Search over share of In replaced by Al for the volume per atom of InSb (zinc blende)

This search looks for the share of In replaced by Al that gives InSb (zinc blende) a volume per atom of 30.68 Å³, with a tolerance of 0.20 Å³. All runs use LDA in GPAW 26.7.0. The available settings are limited to 0, 25, 50, 75 and 100 %.

The search starts at 100 %, which gives 28.36 Å³. Run one, at the end of the available range, fell short of the target. This left settings on a single side only. The next choice was 50 %, with a result of 30.61 Å³. This is within the tolerance. The search ends after two runs.